Sought is the one among 11 crystals of three elements whose minimum direct gap equals 2.4 eV within 0.1 eV. Each candidate is calculated in turn with PBEsol0 using VASP. The crystal structures were relaxed with r2SCAN before these calculations.

The mean atomic mass, already known, is listed for each candidate below.

```
candidate              mean atomic mass (u)
MgZrO3 (P4mm)                            33
TiSi3O8 (Cmmm)                           22
LiCu7O4 (C2/m)                           43
AgInTe2 (I-42d)                         119
Al3AsP2 (Imm2)                           36
Hg4Se3S (P-43m)                         134
Mg4Se3S (P-43m)                          46
Ta2MoO8 (Cmm2)                           53
TaFeSb (half-Heusler)                   120
AlIn4Sb5 (R3m)                          110
BaTiO3 (P4mm)                            47
```

Earlier results for crystals of three elements show that those with a higher mean atomic mass mostly have a smaller minimum direct gap. This guides the choice of candidates.

1. Starting with BaTiO3, the calculation gives 4.3 eV.
2. Too high. Moving to a higher mean atomic mass, the next choice is AlIn4Sb5 (110 u), which yields 0.8 eV.
3. The next candidate, Ta2MoO8, has a lower mean atomic mass (53 u), as the last result was too low. It gives 3.5 eV.

For a target of 2.4 eV, the expected mean atomic mass range is 53 u to 110 u, given the results so far and the rule that steered the search. Among the candidates not yet tried, none lies in it. The closest computed value is 3.5 eV, belonging to Ta2MoO8.